Using VASP 6.6.1 with PBE, candidates from 10 crystals of four elements are calculated one by one until the band gap matches 3.460 eV within 0.100 eV.

Each candidate's mean atomic mass is given below. It does not need to be calculated:

```
candidate           mean atomic mass (u)
GaIn3As3N (Pm)                     81.62
RbAgC2N2 (R-3)                     40.90
Sc6AlInN8 (P2/m)                   32.72
Zn2BeSeS2 (P3m1)                   47.14
YAlSi2O7 (C2/m)                    25.82
Ta2NbSbO10 (Amm2)                  52.61
Ti3Pd2PtGe3 (Amm2)                 85.49
CoMoSiGe (Pmm2)                    63.90
In4BiAsP2 (R3m)                   100.64
NiCuAg4Sn2 (Pmm2)                  98.89
```

Earlier results for crystals of four elements show that those with a higher mean atomic mass mostly have a smaller band gap, and this guides the choice. The first candidate is Ta2NbSbO10, with a band gap of 2.747 eV. With the value below the target, RbAgC2N2 is chosen for its lower mean atomic mass of 40.90 u. It yields 3.398 eV. Since the result lies within the tolerance, the search is over and this crystal is the one sought.